In this part I wanted to find out at which volume per atom the pressure of Ru (Pm-3m) reaches −14.3 GPa, within 0.8 GPa. To answer this I ran calculations with BLYP in the unnamed code. My calculations are limited to the settings 15.993, 16.659, 17.326, 17.992 and 18.658 Å³.

For a starting point I chose 15.993 Å³. This gave 8.7 GPa. Because a smaller volume means a higher pressure, and my value was too high, I tried 17.326 Å³ next and obtained −6.6 GPa.

From a linear estimate based on the last two runs, the target should be at about 18.00 Å³. I ran the closest available setting, 17.992 Å³, and got −11.9 GPa. The value was getting closer but had not reached the target yet. I therefore tried 18.658 Å³, a bit further on, which gave −16.1 GPa. Neither 17.992 Å³ nor 18.658 Å³ gives a result within the tolerance of the target, although the target of −14.3 GPa lies between their results and the two settings are neighbours. The best I could get was −16.1 GPa with 18.658 Å³. A straight line between the two results reaches the target at roughly 18.37 Å³.